Finding the biaxial strain in the (0001) plane that gives Al2AsP (P3m1) a chosen volume per atom

The task: find the biaxial strain in the (0001) plane at which Al2AsP (P3m1) has a volume per atom of 21.11 Å³, to within 0.06 Å³. We compute with LDA in CP2K. Runs are possible at 0, +1.2, +2.4 and +3.6 %, and at no other setting.

At +3.6 %, the first calculation yields 22.32 Å³.

We know that stretching a crystal usually gives it more volume. With the current value too high, this points to +2.4 %, which yields 21.92 Å³.

A straight line through the last two runs reaches the target at about 0.0 %. The nearest available setting, 0 %, gives 21.14 Å³.

We accept this result, since it falls within the tolerance around the target 21.11 Å³. The search ends after three runs.